Among point defects in crystals that contain bromine, a crystal with the wanted maximum gap near the Fermi level

Which of 12 point defects in crystals that contain bromine has a maximum gap near the Fermi level of 4.130 eV, within 0.100 eV? To answer this, we run PBEsol calculations in Quantum ESPRESSO 7.5, one candidate at a time. The table below lists the distance to the site's neighbours for each candidate, taken from earlier calculations.

| candidate | crystal structure | defect | mean distance to neighbours (Å) |
|---|---|---|---|
| KBr | CsCl type | Se-doped, cell of 32 atoms | 3.40 |
| BaBrF | P4/nmm | Se-doped, cell of 24 atoms | 3.37 |
| Cu4BrCl3 | P3m1 | S-doped, cell of 32 atoms | 2.15 |
| LiH2BrO | Cmcm | Se-doped, cell of 40 atoms | 2.28 |
| Cs3BrCl2 | P-3m1 | O-doped, cell of 24 atoms | 3.26 |
| CaBr2 | Pnnm | Se-doped, cell of 24 atoms | 2.90 |
| NbSe2Br2 | – | Ti-doped, sheet, cell of 30 atoms | 2.70 |
| BaSrBrN | R3m | C-doped, cell of 28 atoms | 2.78 |
| RbBr | rock salt | I-doped, cell of 32 atoms | 3.53 |
| SrBrF | P4/nmm | Te-doped, cell of 24 atoms | 3.46 |
| PbBrF | P4/nmm | S-doped, cell of 24 atoms | 3.34 |
| LiBr | rock salt | Te-doped, cell of 32 atoms | 2.83 |

To choose the next candidate, I rely on earlier results for point defects in crystals that contain bromine: those with a larger distance to the site's neighbours mostly have a larger maximum gap near the Fermi level.

We start with C-doped BaSrBrN, whose maximum gap near the Fermi level comes out at 0.586 eV. The value falls short of the target. We therefore try I-doped RbBr, which has a larger distance to the site's neighbours of 3.53 Å, and obtain 4.076 eV. The search stops here, after two runs, because this crystal meets the target closely enough.